# The mean nearest-neighbour distance of crystals that contain lithium and the search for a target value

Which of 14 crystals that contain lithium has a mean nearest-neighbour distance of 3.096 Å, within 0.050 Å? This is found by calculations with LDA in SIESTA 5.4.2, one candidate at a time. Known values of mean atomic mass are given for all candidates in the following table.

| candidate | structure | mean atomic mass (u) |
|---|---|---|
| Li4AsI | I4/mmm | 38 |
| Li2BiSbTe4 | Pmma | 107 |
| LiFePO4 | Pnma | 23 |
| LiBiSCl2 | Cmcm | 64 |
| LiNi2Ge | Heusler | 49 |
| LiNb | CsCl type | 50 |
| Li4Cd2SiGeO8 | Pm | 30 |
| LiIn7 | P-6m2 | 101 |
| LiPt8 | I4/mmm | 174 |
| LiZnN | half-Heusler | 29 |
| LiIr | WC type | 100 |
| Li2Ag4S3 | P-3m1 | 60 |
| LiInGe | half-Heusler | 65 |
| NaLi7Se4 | P-43m | 32 |

The choice is guided by earlier results for crystals that contain lithium. In these, a higher mean atomic mass mostly went with a larger mean nearest-neighbour distance.

The first candidate is LiNi2Ge. Its mean nearest-neighbour distance comes out as 2.404 Å.

Too low a value is found. Next comes LiIn7, whose mean atomic mass is higher, at 101 u. The result is 3.111 Å.

The crystal sought has therefore been found.